# Picking from crystals with the rock-salt structure by lattice parameter a

I look for a lattice parameter a of 5.5910 Å, within 0.0700 Å, among 15 crystals with the rock-salt structure. The calculations are done with WC in GPAW, one crystal at a time.

The following table gives the mean atomic mass of the candidates, which is known beforehand.

| candidate | mean atomic mass (u) |
|---|---|
| TiN | 30.9 |
| LaN | 76.5 |
| CdS | 72.2 |
| AlAs | 51.0 |
| InAs | 94.9 |
| CdTe | 120.0 |
| AlN | 20.5 |
| PbS | 119.6 |
| AlP | 29.0 |
| AgCl | 71.7 |
| SnAs | 96.8 |
| HfN | 96.2 |
| CeO | 78.1 |
| SiSn | 73.4 |
| PbTe | 167.4 |

For crystals with the rock-salt structure, I know from earlier results that the lattice parameter a mostly rises with the mean atomic mass. Where I need a larger lattice parameter a, I pick a candidate whose mean atomic mass is higher.

1. Starting with AgCl, I get 5.4521 Å.
2. That is too low, so I turn to a crystal with a higher mean atomic mass: CeO, at 78.1 u. It gives 4.9281 Å.
3. The rule of thumb does not hold for CeO, whose result moved away from the target. Evidently the mean atomic mass is not everything. The search goes on. Since the value lies below the target, I choose a crystal with a higher mean atomic mass. This is PbS (119.6 u), which gives 5.8963 Å.
4. A linear estimate from the last two runs gives a mean atomic mass of about 106.5 u. The closest candidate still available is SnAs, at 96.8 u, and it comes out at 5.7171 Å.
5. Since the value lies above the target, I choose a crystal with a lower mean atomic mass. This is InAs (94.9 u), which gives 5.6509 Å.

With 5.6509 Å, InAs meets the target. I needed five runs to get there.